### Search of films with (100) faces by work function

The candidates are 12 films with (100) faces. The goal is a work function of 4.15 eV, within 0.06 eV. We calculate the work function of one candidate after another, with PBEsol in GPAW 26.7.0.

The mean nearest-neighbour distance of every candidate is known from earlier calculations. Here they are.

| candidate | crystal structure | film | mean nearest-neighbour distance (Å) |
|---|---|---|---|
| NiPdGe2(100) | Pmn2_1 | 3.5 Å | 2.4413 |
| LiIr3(100) | Imm2 | 5.3 Å | 2.5190 |
| WAs2(100) | C2/m | 15.8 Å | 2.5472 |
| Cu2Pt(100) | I4/mmm | 5.5 Å | 2.5031 |
| CuAgSn(100) | I4/mmm | 8.2 Å | 2.6259 |
| BaAu2Sn2(100) | P4/nmm | 4.8 Å | 2.8288 |
| Fe3Co2Ni(100) | Cmmm | 5.7 Å | 2.4064 |
| CoAg2Sn(100) | P4/nmm | 4.1 Å | 2.5709 |
| RuB2(100) | Pmmn | 4.3 Å | 1.8606 |
| TiAl3(100) | I4/mmm | 3.8 Å | 2.6906 |
| TiSi(100) | Cmmm | 3.6 Å | 2.6759 |
| Cu3Se2(100) | P-42_1m | 6.2 Å | 2.3277 |

Earlier results for films with (100) faces help here. In these, the work function is mostly smaller when the mean nearest-neighbour distance is larger. The first candidate is WAs2(100). Its work function comes out as 4.64 eV. The result is above the target. We pick a crystal with a larger mean nearest-neighbour distance. This is TiAl3(100), at 2.6906 Å. It gives 4.30 eV. Draw a straight line through the last two results. It meets the target at a mean nearest-neighbour distance of about 2.7539 Å. So we try BaAu2Sn2(100), whose mean nearest-neighbour distance is 2.8288 Å. It gives 3.40 eV. Result: no crystal found. The runs so far and the search rule place the mean nearest-neighbour distance between 2.6906 Å and 2.8288 Å. No untried candidate lies in that range. The closest value came from TiAl3(100), with 4.30 eV.